**The density of LiInO2 (I4_1/amd) and the biaxial strain in the (100) plane needed to reach a given value**

For LiInO2 (I4_1/amd), we look for the biaxial strain in the (100) plane that brings the density to 5.463 g/cm³, allowing a deviation of 0.010 g/cm³, and we do so by running PET-OMat-S calculations in UPET 0.3.1. In answering this, we are restricted to the settings at which a run can be made, namely 0, +1.2, +2.4 and +3.6 %.

The search opens with a run at 0 %, which gives 5.620 g/cm³. So far the result is too high. Physics tells us that stretching a crystal usually lowers its density, and following that hint we move to +2.4 %, where the value comes out at 5.467 g/cm³. That falls within the tolerance, so no further runs are needed, and the search is complete after two runs.